## Strain along [100] under uniaxial stress as a route to a target band gap in BaZr3Pb2O9 (Amm2)

This search looks for the strain along [100] under uniaxial stress at which the band gap of BaZr3Pb2O9 (Amm2) equals 3.116 eV, to within 0.010 eV. All runs are done with PBEsol in ABINIT 10.8.3. The search is limited to the settings 0, +1, +2 and +3 %, since runs are possible there and nowhere else.

At +2 %, the first value is 3.047 eV. Too low so far. To learn the direction, a second run is made at +1 %, giving 3.114 eV. This result is close enough to the target, so no further run is needed.